Our question is which of 10 films that contain antimony has an ionisation energy of 5.17 eV, allowing a tolerance of 0.02 eV. We calculate the ionisation energy with LAK in VASP, one candidate after another. The geometry of each crystal was taken from a previous relaxation, which used PBE as its method.

Earlier calculations have already provided the band gap for every candidate, as shown in the table below.

```json
[
  {"candidate": "Al2SbAs(11-20)", "crystal structure": "R3m", "film": "12.7 Å", "band gap (eV)": 1.2},
  {"candidate": "Al2GaSb3(11-20)", "crystal structure": "P3m1", "film": "8.8 Å", "band gap (eV)": 1.1},
  {"candidate": "GaIn4Sb3As2(11-20)", "crystal structure": "R3m", "film": "9.0 Å", "band gap (eV)": 1.0},
  {"candidate": "InSb(10-10)", "crystal structure": "wurtzite", "film": "16.2 Å", "band gap (eV)": 0.7},
  {"candidate": "LaSbSe2O(100)", "crystal structure": "P4/nmm", "film": "8.1 Å", "band gap (eV)": 1.1},
  {"candidate": "Al4SbAsP2(010)", "crystal structure": "Cm", "film": "10.1 Å", "band gap (eV)": 1.2},
  {"candidate": "In5Sb3As2(100)", "crystal structure": "I-4m2", "film": "9.2 Å", "band gap (eV)": 0.9},
  {"candidate": "AlSb(110)", "crystal structure": "zinc blende", "film": "13.2 Å", "band gap (eV)": 1.1},
  {"candidate": "GaInSb2(11-20)", "crystal structure": "R3m", "film": "11.4 Å", "band gap (eV)": 0.7},
  {"candidate": "Al2SbP(11-20)", "crystal structure": "R3m", "film": "12.4 Å", "band gap (eV)": 1.0}
]
```

For films that contain antimony, earlier results suggest that a larger band gap usually goes together with a higher ionisation energy. This gives us a useful hint about which candidate to try next.

For GaIn4Sb3As2(11-20), the first candidate, the result is 4.90 eV. The result is too low. Following our rule, we turn to Al2SbAs(11-20), which has a larger band gap of 1.2 eV, and obtain 5.17 eV. With this result we have found the crystal we were after, and no further calculations are needed. In total, the search for 5.17 eV took two runs.